**The biaxial strain in the (100) plane that gives AgMo (Cmmm) a chosen in-plane stress**

At which biaxial strain in the (100) plane does the in-plane stress of AgMo (Cmmm) reach 0.92 GPa? A deviation of 0.10 GPa is allowed. The runs use MACE-MPA-0 in MACE. The settings at which a calculation may be performed are restricted to -2, -1, +1 and +2 %.

Start at −1 %. The result is −0.55 GPa. So far the result was too low. It is known that more stretching needs more tensile stress. That pointed to +1 % as the next setting. The run gave 0.48 GPa. A linear estimate puts the target near +1.9 %. The nearest setting available is +2 %. There the result is 0.85 GPa. This is within the tolerance. The search ends here.